At which pressure does the density of Al3Co2CuW2 (Pmmm) reach 10.21 g/cm³, within 0.04 g/cm³? We answer this with PBE calculations in VASP. Runs can be performed at 0, 4, 8 and 12 GPa, but not at any intermediate setting.

The first calculation, at 0 GPa, yields 9.72 g/cm³.
Because pressure raises the density, a value that is too low points toward 4 GPa. That run gives 9.92 g/cm³.
Drawing a straight line through the latest two points puts the target near 9.8 GPa. At 8 GPa, the closest setting, the result is 10.11 g/cm³.
The trend is right but the step was too short, so we run at 12 GPa and get 10.29 g/cm³.
We close the search with 12 GPa as the best setting, at 10.29 g/cm³, though it is outside the tolerance. The target of 10.21 g/cm³ lies between the results for the neighbours 8 GPa and 12 GPa, and a straight line between them meets it at about 10.2 GPa.